### Searching among crystals that contain germanium for a chosen volume per atom

Which of 13 crystals that contain germanium has a volume per atom of 14.4 Å³, within 0.5 Å³? To answer this, the volume per atom of one candidate after another is calculated with PBEsol in GPAW.

For all candidates, the mean atomic mass is known in advance, as shown below.

| candidate | structure | mean atomic mass (u) |
|---|---|---|
| GePbSeS | R3m | 97.72 |
| Zn2GeSnAs4 | I-4 | 77.72 |
| ReGe2 | I4/mmm | 110.49 |
| Si2GePbO8 | C2 | 38.67 |
| Si4GeC3 | P6_3mc | 27.63 |
| Ge3SeS2 | I4/mmm | 60.16 |
| Ge3SnTeSe3 | P4/mmm | 87.64 |
| ZrGeO4 | P4/nbm | 37.98 |
| PdPtGe2 | Pmc2_1 | 111.69 |
| Ag2HgGeS4 | I-4 | 77.15 |
| Fe4Si3Ge | R3 | 47.53 |
| Ni3Pd3SiGe2 | Pm | 74.30 |
| AgGeB | P6_3/mmc | 63.77 |

The search is guided by a trend seen in earlier results for crystals that contain germanium, where a higher mean atomic mass mostly comes with a larger volume per atom. For ZrGeO4, the first candidate, the result is 10.3 Å³. Since the last result is too low, AgGeB is chosen next for its higher mean atomic mass of 63.77 u. The calculation gives 14.8 Å³. This crystal meets the requirement, and the search is complete after two runs.